At what biaxial strain in the (010) plane is the volume per atom of Ba2TiSnO6 (Pmm2) 14.283 Å³, to within 0.010 Å³? We find out with PET-OMat-S calculations in UPET 0.3.1. Runs are possible only at -0.5, 0, +0.5 and +1 %.

We start at 0 % and get 14.091 Å³. The current result is too low. It is known that stretching a crystal usually gives it more volume. This points to +0.5 %, which gives 14.185 Å³. A linear estimate places the target at about +1.02 %. Since +1 % is the nearest available setting, the next run uses it and gives 14.280 Å³. This lies within the tolerance, so the search ends after three runs.

The table below lists all runs in the order in which they were made.

| strain (%) | volume per atom (Å³) |
|---|---|
| 0 | 14.091 |
| 0.5 | 14.185 |
| 1 | 14.280 |